The aim is a mean nearest-neighbour distance of 2.392 Å (tolerance 0.002 Å) for YAl2Ga2InP6 (Cm), to be reached by adjusting the biaxial strain in the (010) plane. All runs are carried out with VASP at the PBEsol level. Calculations are available only at the settings -2.4, -1.6, -0.8 and 0 %.

The initial run is carried out at -0.8 % and gives 2.386 Å.

A value that is too low has been obtained up to this point. Given that stretching a crystal usually moves its atoms apart, the next run is made at 0 %. The result is 2.396 Å. The search ends without a suitable setting. The neighbouring settings -0.8 % and 0 % give results on either side of the target, 2.392 Å, and both lie outside the tolerance. The nearest result, 2.396 Å, belongs to 0 %. Linear interpolation places the target at about -0.32 %.